Goal: a static permittivity of 8.2 for RbCl (CsCl type), within 0.1, set by biaxial strain in the (110) plane. All runs are PBEsol calculations in VASP. Runs are possible only at -2.4, -1.2, 0, +1.2 and +2.4 %.

At −2.4 %, the result is 7.2.

The opening run at the end of the available range fell short of the target. With one side excluded, −1.2 % is tried next. It gives 7.3.

Right direction, too short a step. At 0 % the result is 7.7.

From a straight line through the last two points, the target lies near +1.5 %. At +1.2 %, the nearest setting, the result is 8.2.

At +1.2 %, with 8.2, the target of 8.2 is met. The search took four runs.